ScNbSe4 (P-6m2): reaching a set density by adjusting biaxial strain in the (0001) plane

My target is a density of 5.738 g/cm³ for ScNbSe4 (P-6m2), with a tolerance of 0.010 g/cm³. I vary the biaxial strain in the (0001) plane and calculate each setting with PBE+D3(BJ) in VASP. I have set up calculations at -2.4, -1.2, 0, +1.2 and +2.4 % only. Settings between these values are not possible.

My first calculation was at -2.4 %. The result is 5.812 g/cm³.

The value so far was too high. Since stretching a crystal usually lowers its density, I moved to -1.2 %, on the side this points to, and obtained 5.732 g/cm³.

This is within the tolerance, so I stopped the search after two runs.